## Biaxial strain in the (11-20) plane needed to reach a target volume per atom in K2TaNbO6 (R3m)

We look for the biaxial strain in the (11-20) plane at which the volume per atom of K2TaNbO6 (R3m) equals 12.732 Å³, allowing a tolerance of 0.040 Å³. The answer comes from calculations with PBE in VASP 6.6.1. Keep in mind that runs exist only for -4.5, -3, -1.5 and 0 %, so the answer must be one of these settings.

Run one is made at 0 %. It gives 13.235 Å³. The value so far is too high. Since stretching a crystal usually gives it more volume, the next setting to try is -3 %, which gives 12.708 Å³. This is close enough to 12.732 Å³ to stop, after two runs in total. Between the calculated points, an interpolation places exactly 12.732 Å³ at roughly -2.86 %.